Which of 9 crystals that contain lithium has a band gap of 3.83 eV, within 0.10 eV? This is answered by calculating the band gap of one candidate at a time, with LDA in GPAW. The crystal structures had been relaxed with r2SCAN before these calculations were made.

The table below lists the mean atomic mass of each candidate, which was known before the search began.

| candidate | mean atomic mass (u) |
|---|---|
| Li2AgBi (F-43m) | 83 |
| LiCoAs (P4/nmm) | 47 |
| LiInSe2 (I-42d) | 70 |
| Li7NbO6 (R3) | 17 |
| Li2WSnO6 (R3) | 41 |
| Li2TaNbO6 (C2) | 38 |
| K5LiSe3 (P-62m) | 49 |
| LiVPO5 (Aem2) | 21 |
| Li2Al3Ag3 (Pmmm) | 52 |

Among crystals that contain lithium, earlier results suggest that the band gap mostly falls as the mean atomic mass rises. The search uses this to choose the next candidate. The search starts with Li2Al3Ag3, whose band gap turns out to be 0.00 eV. The last result is too low, so a crystal with a lower mean atomic mass is next: Li7NbO6, whose mean atomic mass is 17 u. It gives 3.76 eV. This is the crystal that was looked for, found after two runs.